Finding the strain along [11-20] under uniaxial stress that gives SrBi2O6 (P-31m) a chosen onset of strong absorption

My aim was to find the strain along [11-20] under uniaxial stress for which the onset of strong absorption of SrBi2O6 (P-31m) comes to 2.428 eV with an accuracy of 0.005 eV. I did this with PBEsol in VASP. I could only run the calculations at 0, +1, +2 and +3 %.

My first run, at 0 %, gave 2.461 eV.

I began with the extreme setting, but the value it gave was too high. All remaining settings lay on one side of it. With +2 % I obtained 2.396 eV.

The straight line through the two most recent points meets the target at about +1.0 %, so I chose +1 % as the nearest possible setting. This gave 2.429 eV.

The run at +1 % gave 2.429 eV, which is close enough to 2.428 eV. In total I needed three runs.